## Selection of a crystal by Debye temperature from crystals of two elements

Which of 12 crystals of two elements has a Debye temperature of 374.01 K, within 10.00 K? The Debye temperature is calculated with PBEsol in GPAW 26.7.0, one candidate at a time. For each candidate, the mean atomic mass is known in advance. The table lists it.

| candidate | mean atomic mass (u) |
|---|---|
| TiH2 (I4/mmm) | 16.63 |
| InN (wurtzite) | 64.41 |
| NbGe2 (I4/mmm) | 79.39 |
| MoSi2 (P6_222) | 50.71 |
| LaIn3 (Cu3Au type) | 120.84 |
| TiO2 (I4_1/amd) | 26.62 |
| Ti3Au (Cu3Au type) | 85.14 |
| InN (rock salt) | 64.41 |
| SnBi (rock salt) | 163.84 |
| SrH2 (Pnma) | 29.88 |
| Cu3Au (Cu3Au type) | 96.90 |
| RhRu2 (CdI2 type) | 101.68 |

The search is guided by earlier results for crystals of two elements, in which a higher mean atomic mass mostly came with a lower Debye temperature. The calculation for TiH2 comes first and yields 453.99 K. Above target, so the next candidate is SrH2, with a higher mean atomic mass of 29.88 u. It gives 372.23 K. The crystal meets the criterion, so no further candidate is needed. Total: two runs.